Using VASP 6.6.1 with LAK, candidates from 12 crystals that contain silver are calculated one by one until the effective hole mass matches 3.18 mₑ within 0.09 mₑ. Structures were not relaxed with the method used here but earlier, with r2SCAN. The table below lists the band gap of every candidate, taken from earlier calculations.

```
candidate,structure,band gap (eV)
Cd2AgCCl,P4/mmm,1.188
Na2AgSbBr6,Fm-3m,1.235
AgNbO3,R-3c,1.699
Rb2AgSbBr6,Fm-3m,1.280
K2AgSbBr6,Fm-3m,1.262
Li3AgSe2,R-3m,2.239
AlAgSeS,R3m,0.390
TaNbAg2O6,R-3,2.029
Li2AgSbBr6,Fm-3m,1.226
Ta8Ag2O21,C2/m,2.804
Nb8Ag2O21,C2/m,2.108
TaNbAg2O6,R32,2.007
```

To pick the next candidate, we use a trend seen in earlier results for crystals that contain silver: a larger band gap mostly comes with a larger effective hole mass.

As a first candidate, Na2AgSbBr6 gives 0.33 mₑ. Too low. A larger band gap is needed, so Ta8Ag2O21 (2.804 eV) is next, giving 3.12 mₑ. Since the result lies within the tolerance, the search is over and this crystal is the one sought.